Searching among crystals that contain germanium for a given maximum zone-centre phonon frequency without LO shift

Which of 12 crystals that contain germanium has a maximum zone-centre phonon frequency without LO shift of 511 cm⁻¹, to within 20 cm⁻¹? The maximum zone-centre phonon frequency without LO shift is calculated with r2SCAN in the unnamed plane-wave code, one candidate at a time.

The table below gives the volume per atom of each candidate, taken from earlier calculations.

```
candidate	volume per atom (Å³)
GeF3 (Fm-3m)	16.3
Cu2GePbS4 (I-4)	21.7
Ge5SnN8 (R-3m)	10.5
Co2SiGe (P2_1)	11.3
Ti3AlGe (Pm-3m)	20.1
Hf3GeO8 (P-43m)	10.6
Ge3Sb4 (Fd-3m)	28.5
Cd2Ge2AsP3 (C2)	23.1
ZrGeO4 (Cmmm)	11.1
Ge11Pb3 (R3m)	26.6
Mg2GeSnO6 (C2/m)	10.0
Si3Ge (P2_1/m)	20.7
```

Among crystals that contain germanium, a larger volume per atom has mostly gone with a lower maximum zone-centre phonon frequency without LO shift in earlier results, and this guides which candidate to try.

1. For the first candidate, Mg2GeSnO6, we obtain a maximum zone-centre phonon frequency without LO shift of 715 cm⁻¹.
2. To bring the value down, we move to GeF3, whose volume per atom of 16.3 Å³ is larger. Its result is 629 cm⁻¹.
3. A straight line through the last two results puts the target at a volume per atom of about 24.9 Å³. Of the candidates left, Ge11Pb3 (26.6 Å³) comes nearest, and it gives 270 cm⁻¹.
4. Drawing a straight line through the two most recent results, we expect the target near a volume per atom of 19.7 Å³. The closest remaining candidate is Ti3AlGe, at 20.1 Å³, which yields 492 cm⁻¹.

With this result we have found the crystal sought, and the search ends.